Here I look among 11 crystals of space group P3m1 that contain phosphorus for one with a transverse speed of sound of 3.472 km/s within 0.080 km/s, calculating each candidate in turn with PET-OMAD-S in UPET. The table lists the mean atomic mass, which I already have for all candidates.

| candidate | mean atomic mass (u) |
|---|---|
| Al2GaAs2P | 50.75 |
| GaIn2As2P | 80.03 |
| In4B2Sb3P3 | 78.26 |
| In3As2P | 87.55 |
| GaBP2 | 35.62 |
| AlIn3Sb3P | 95.96 |
| Al2In6AsP7 | 64.66 |
| TaWMoP3 | 92.28 |
| AlGa2P3 | 43.23 |
| Al3In3As5P | 69.25 |
| Al2B6AsP7 | 25.66 |

In earlier results for crystals of space group P3m1 that contain phosphorus, the transverse speed of sound is mostly lower when the mean atomic mass is higher. This tells me which candidate to try.

I start with Al2B6AsP7, whose transverse speed of sound comes out as 4.855 km/s. To bring the value down I need a higher mean atomic mass, so I calculate Al2In6AsP7 (64.66 u) and find 2.687 km/s. The straight line through the last two results crosses the target at a mean atomic mass of about 50.54 u. I therefore calculate Al2GaAs2P (50.75 u), which gives 3.154 km/s. A straight line through the last two results puts the target at a mean atomic mass of about 41.28 u. Of the crystals left, AlGa2P3 comes nearest (43.23 u), and it gives 3.523 km/s. The result is within the tolerance, so this is the crystal I wanted.